For Na (bcc), the lattice parameter a depends on pressure. Which value gives 3.9328 Å, within 0.0300 Å? PBEsol calculations in the unnamed code decide. Only a limited set of settings is available. It consists of 0, 2, 4 and 8 GPa.

The first run, at 8 GPa, gives 3.5961 Å.

Here the result is too low. It is known that pressure usually shortens the lattice parameters. Following this, we try 2 GPa. It yields 3.9261 Å.

It meets the tolerance. In total the search took two runs.